### Adjusting biaxial strain in the (0001) plane to reach a chosen volume per atom in Ag3AsSe3 (R3c)

The question addressed is which biaxial strain in the (0001) plane gives Ag3AsSe3 (R3c) a volume per atom of 22.14 Å³ to within 0.02 Å³. The answer comes from a series of PET-OMat-S+D3(BJ) calculations in UPET. The available settings are 0, +0.75, +1.5 and +2.25 %, and runs at any other setting are not possible.

The initial run is made at +0.75 % and returns 22.19 Å³. The value obtained so far is too high. Because stretching a crystal usually gives it more volume, the search moves to 0 %, which gives 22.14 Å³. This result lies within the tolerance around the target of 22.14 Å³, so the search stops here after two runs.